Among 11 films that contain chlorine, we are looking for an electron affinity of 3.99 eV, within 0.10 eV, calculating one candidate after another with r2SCAN in GPAW 26.7.0. Before these calculations, we relaxed all structures with PBEsol.

We already have the band gap for all candidates from earlier work, as follows.

```
candidate,crystal structure,film,band gap (eV)
Cu2BrCl(010),Pmc2_1,19.9 Å,1.174
AgCl(001),rock salt,13.6 Å,1.484
InAuCl2(001),–,"9 Å, Au at the surface",3.015
LiCl(110),–,"7 Å, Li at the surface",5.937
Si4Cl(111),–,"13 Å, H-capped, Cl at the surface",1.056
InCl(001),–,"9 Å, In at the surface",1.915
CsCl(110),CsCl type,23.0 Å,5.293
RbBa2PCl2(11-20),P-6m2,8.9 Å,1.264
Na3YCl6(11-20),R-3,7.0 Å,5.346
Cs2Ga2Br3Cl3(110),Fmm2,15.0 Å,1.210
Cd2AsCl(11-20),R3m,4.4 Å,2.213
```

Among films that contain chlorine, a larger band gap has mostly gone with a smaller electron affinity in earlier results, so that is our guide here. The first candidate is InAuCl2(001), and it gives 3.56 eV. Too low. Going to a smaller band gap, we tried Cd2AsCl(11-20) (2.213 eV) and got 3.54 eV. For Cd2AsCl(11-20) the result moved away from the target, which shows that the band gap alone does not settle it. The search continues. To bring the value up to the target, we chose a crystal with a smaller band gap, namely AgCl(001) at 1.484 eV. The result is 3.99 eV. With that, we have found the crystal we wanted, and no further candidates need checking.